Task: find the pressure at which the volume per atom of Ta3VO10 (Pm) reaches 12.8 Å³, within 0.1 Å³. Calculations with PET-OMAD-S in UPET answer this. Only the following settings are available for runs: 0, 2.5, 5 and 10 GPa.

A first calculation at 0 GPa yields 13.3 Å³.

The value is too high. Since pressure lowers the volume per atom, the next run uses 2.5 GPa, which gives 13.1 Å³.

A straight-line estimate gives about 6.2 GPa. The nearest setting, 5 GPa, yields 13.0 Å³.

A linear estimate from the last two runs puts the target at about 10.0 GPa. The run at 10 GPa, the closest setting, gives 12.7 Å³.

This meets the target: 10 GPa gives 12.7 Å³, after four runs.